### Search among crystals that contain sulfur for a target maximum atomic spin moment

Objective: identify which of 13 crystals that contain sulfur has a maximum atomic spin moment of 1.944 μB, within 0.100 μB. The maximum atomic spin moment is calculated for one candidate at a time with PBEsol in FLEUR. Structures used in these calculations had been relaxed with PBE.

Table: density of states near the Fermi level of each candidate, taken from earlier calculations.

| candidate | structure | DOS within 0.2 eV of the Fermi level (states/eV per atom) |
|---|---|---|
| TiS | zinc blende | 1.4 |
| NiS | rock salt | 0.7 |
| VTl2CS | P-6m2 | 0.6 |
| VSi2BiS2 | P4mm | 0.5 |
| TiCrS2 | P-3m1 | 0.8 |
| V2SeS | P-6m2 | 0.9 |
| TbS | rock salt | 4.8 |
| CaNiSO | Pmmm | 0.6 |
| Co2SO | R-3m | 1.8 |
| NdS | rock salt | 7.2 |
| ErS | rock salt | 7.5 |
| ErS | NiAs type | 7.7 |
| HoS | rock salt | 8.1 |

For crystals that contain sulfur, earlier results indicate that density of states near the Fermi level and maximum atomic spin moment mostly rise together: a higher density of states near the Fermi level goes with a larger maximum atomic spin moment. This relation is used to select candidates.

Starting with NiS, the calculation yields a maximum atomic spin moment of 0.000 μB. To raise the result, TbS is chosen, whose density of states near the Fermi level is higher (4.8 states/eV per atom). Its value is 5.661 μB. Joining the last two results by a straight line gives a density of states near the Fermi level of about 2.1 states/eV per atom for the target. The closest candidate left is Co2SO, at 1.8 states/eV per atom, which yields 1.937 μB. The value lies within the tolerance around the target of 1.944 μB, so this crystal is the one sought.